The task is to find, among 8 crystals of space group P-3m1 that contain bromine, a crystal with a longitudinal speed of sound of 6.9 km/s, within 0.1 km/s. Candidates are calculated one at a time with PBEsol in VASP.

The table lists the mean nearest-neighbour distance of the candidates, as obtained in earlier calculations.

| candidate | mean nearest-neighbour distance (Å) |
|---|---|
| Rb3BrCl2 | 3.3045 |
| KTlBr2 | 3.2802 |
| Sc3C2Br | 2.3627 |
| Li2CuBr3 | 2.6670 |
| Cs3Br2Cl | 3.6030 |
| Cs2BrCl | 3.5154 |
| K2AgBr3 | 3.0633 |
| Cs3BrCl2 | 3.5396 |

As a guide, earlier data on crystals of space group P-3m1 that contain bromine show that the longitudinal speed of sound is mostly lower for those whose mean nearest-neighbour distance is larger.

For Cs2BrCl, the first candidate, the longitudinal speed of sound comes out as 2.5 km/s.

The value lies below the target, so Sc3C2Br, whose mean nearest-neighbour distance is smaller at 2.3627 Å, is calculated next. It gives 6.9 km/s.

This crystal therefore meets the criterion, and the search stops after two runs.